### Finding the biaxial strain in the (010) plane that gives Y2AlGaNi8 (Cmmm) the wanted volume per atom

I looked for the biaxial strain in the (010) plane at which Y2AlGaNi8 (Cmmm) has a volume per atom of 13.52 Å³, within 0.01 Å³. The runs used PBEsol in the unnamed code. We can only run it at -0.5, 0, +0.5 and +1 %.

I began with a run at 0 %. It came out at 13.61 Å³. The value so far is too high. We know that stretching a crystal usually gives it more volume. So I tried -0.5 % next. It gives 13.53 Å³. This lies within the tolerance of the target. The search took two runs.